The task is to find, among 8 crystals that contain indium, one with a minimum direct gap within 0.1 eV of 2.0 eV. Each candidate requires a separate PBE calculation in FLEUR MaX-R8.1. All calculations use structures previously relaxed with PBEsol. For every candidate the mean atomic mass is available in advance:

| candidate | mean atomic mass (u) |
|---|---|
| InAlN2 (P-6m2) | 42.5 |
| AlInP2 (R3m) | 50.9 |
| Lu3InN4 (C2/m) | 87.0 |
| Y2ScInN4 (P4mm) | 49.2 |
| Al2InAsP2 (Imm2) | 50.9 |
| ScInO3 (R-3c) | 41.6 |
| In3AsP2 (I-4m2) | 80.2 |
| AlInO3 (P6_3/mmc) | 38.0 |

For crystals that contain indium, earlier results indicate that the minimum direct gap is mostly smaller where the mean atomic mass is higher. The search uses this as a guide.

Run 1: Lu3InN4, 1.4 eV. Since the value lies below the target, In3AsP2 is chosen for its lower mean atomic mass of 80.2 u. It yields 0.3 eV. Contrary to the guide, In3AsP2 moves the result away from the target. The mean atomic mass is therefore not the only factor, and the search goes on. Since the value lies below the target, ScInO3 is chosen for its lower mean atomic mass of 41.6 u. It yields 2.0 eV. This is the crystal sought. The search is complete after three runs.